### HfSe2 (CdI2 type): the mean nearest-neighbour distance as a function of the biaxial strain in the (0001) plane

The task is to determine the biaxial strain in the (0001) plane that brings the mean nearest-neighbour distance of HfSe2 (CdI2 type) to 2.693 Å ± 0.002 Å, by calculations with PBE+D3(BJ) in GPAW. Only the settings -3, -1.5, 0, +1.5 and +3 % can be computed.

At -1.5 %, the starting point, the result is 2.658 Å.

The value so far is too low. Since stretching a crystal usually moves its atoms apart, the next setting is 0 %. It gives 2.669 Å.

By a linear estimate from the two most recent runs, the target lies at about +3.3 %. At +3 %, the nearest available setting, the result is 2.692 Å.

The target was 2.693 Å. This result is within the tolerance, so no further run is needed.